This memo records a search for the biaxial strain in the (0001) plane at which HgCdSe2 (P3m1) has a volume per atom of 28.241 Å³, within 0.040 Å³, using Stillinger-Weber in LAMMPS. The accessible settings are limited to -1, -0.5, 0, +0.5 and +1 %.

The first run, at 0 %, gives 27.914 Å³.

Value so far: too low. Known behaviour: stretching a crystal usually gives it more volume. Next setting: +0.5 %, result 28.088 Å³.

By a linear estimate, the target lies at about +0.94 %. Running at the nearest available setting, +1 %, gives 28.264 Å³.

The target of 28.241 Å³ is met within tolerance, and the search stops here.